This section identifies which of 12 crystals that contain selenium has an effective hole mass of 0.165 mₑ, within 0.010 mₑ. The effective hole mass is calculated for one candidate at a time with PBE in VASP 6.6.1. Values of band gap for the candidates, obtained in earlier calculations, are collected in the table below.

```
candidate       structure  band gap (eV)
MgZn3Se4               Cm           1.39
AlInHgTe2Se2           C2           0.80
Zn3Cd5SeS7            R3m           1.07
ZnCd2TeSeS           Pmm2           0.44
MgZn3Se4             P3m1           1.34
GeSnTeSe              R3m           0.42
Mg4ZnHg3Te6Se2         Cm           0.62
AlBiSe3               R3c           1.00
Lu2Se2S             P-6m2           1.04
Ba2Sr2TeSe3          P4mm           1.91
Mg2SnSe3             Immm           0.66
ZnCdSeS                Pm           0.83
```

Earlier results for crystals that contain selenium show that those with a larger band gap mostly have a larger effective hole mass. This trend guides the choice of candidates.

The search begins with AlBiSe3, whose effective hole mass comes out as 0.477 mₑ. As the result exceeds the target, the next candidate has a smaller band gap. This is GeSnTeSe, at 0.42 eV, which gives 0.166 mₑ. With its result inside the tolerance, this crystal is the one sought, and no further candidates are examined.